The aim is to find, among 12 crystals that contain arsenic, one with a band gap of 0.54 eV, within 0.07 eV. Candidates are calculated one by one with WC in PySCF. Before these calculations, all structures were relaxed with PBEsol.

The following table gives the known mean atomic mass of every candidate.

```
candidate,structure,mean atomic mass (u)
B6AsN5,P31m,17.48
Al5InAs6,Cm,58.27
Ga4SbAs2P,Pm,72.68
Al2AsP,Pmn2_1,39.96
Cs2AgAsBr6,P4/mmm,92.80
AlGaIn2As4,P-42m,78.25
Al3Sb2As,P3m1,66.56
Cs2CuAsBr6,P4/mmm,88.37
B3As2N,Cmc2_1,32.71
ErAs,rock salt,121.09
Al2Ga2InAs3P2,Pm,59.49
AlGa7As8,P-4m2,69.65
```

Trend from earlier results, limited to crystals that contain arsenic: higher mean atomic mass, mostly smaller band gap. Candidates are picked accordingly.

The first candidate is AlGaIn2As4, with a calculated band gap of 0.19 eV.

The result falls short of the target. Next is a crystal with a lower mean atomic mass, AlGa7As8 (69.65 u), which gives 0.52 eV.

This crystal meets the criterion, so no further candidates are checked.